# Finding the share of Zr replaced by Hf that gives ZrSi (Cmcm) the wanted lattice parameter c

At which share of Zr replaced by Hf does the lattice parameter c of ZrSi (Cmcm) come to 3.747 Å, within 0.002 Å? We answer this with PBE calculations in VASP 6.6.1. The settings we can compute are limited to 0, 12.5, 62.5, 87.5 and 100 %.

At 0 %, the first run gives 3.768 Å. A first run at the outermost setting gave a value that was too high. The only way to go from there is toward the other end, so we tried 12.5 % next and got 3.763 Å.

A straight line through the last two runs reaches the target at about 53 %. The nearest available setting is 62.5 %, which gives 3.747 Å. That is within the tolerance, so the search stops here.